Among 12 films that contain copper, we look for one whose electron affinity is 3.55 eV, to within 0.04 eV. Each candidate is calculated in turn with PBE, using GPAW. The geometry of each crystal comes from an earlier relaxation with PBEsol, which is a different method from the one used here.

For each candidate, the band gap is already known from previous calculations, and the table below gathers them.

```
candidate         crystal structure                     film  band gap (eV)
LiCuBr2(100)                 Pmn2_1                    8.0 Å            2.1
ScCuS2(11-20)                  P3m1                    3.7 Å            1.6
AlCuTe2(110)                  I-42d                    8.5 Å            0.9
Li3Cu2I5(001)                     –  15 Å, Cu at the surface            0.4
GaCuSeS(010)                     Cc                    3.8 Å            2.1
AlCuSe2(110)                  I-42d                    7.9 Å            1.4
In2CuPS2(100)                 I-4m2                    8.0 Å            0.3
CuCl(110)               zinc blende                    9.4 Å            1.1
Cu2BrCl(010)                 Pmc2_1                   19.9 Å            0.9
GaCu2BS4(100)                   I-4                   12.7 Å            1.2
InCuSe2(110)                  I-42d                    6.1 Å            0.7
CaAlCuSb2(11-20)               P3m1                    4.4 Å            1.3
```

In earlier results for films that contain copper, the crystals whose band gap is larger mostly have an electron affinity that is smaller. This trend guides the choice. For AlCuTe2(110), the first candidate, the calculation gives an electron affinity of 3.88 eV. This is too high, so the next candidate should have a larger band gap: CaAlCuSb2(11-20), with a band gap of 1.3 eV. It gives 3.19 eV. Joining the last two results by a straight line, we expect the target at a band gap of about 1.1 eV. Among those left, CuCl(110) (1.1 eV) is nearest and gives 3.57 eV. Its result lies within the tolerance of the target, so this is the crystal sought, found after three runs.